## Finding the share of Br replaced by Cl that gives Cs2SnPbBr6 (Fm-3m) a chosen density

The question is this. At which share of Br replaced by Cl does the density of Cs2SnPbBr6 (Fm-3m) reach 4.25 g/cm³, within 0.04 g/cm³? We answer it with calculations using PBEsol in GPAW. Runs can only be made at 0, 33.3, 66.7, 83.3 and 100 %.

The first run, at 66.7 %, gives 4.13 g/cm³. This falls short of the target. A single run cannot tell us which way to move, so we add a run at 33.3 %. It gives 4.34 g/cm³. The settings 33.3 % and 66.7 % are neighbours, and the target of 4.25 g/cm³ lies between their results. Neither result is within the tolerance, though. The closest is 33.3 %, with 4.34 g/cm³. A straight line between the two results reaches the target at about 48 %.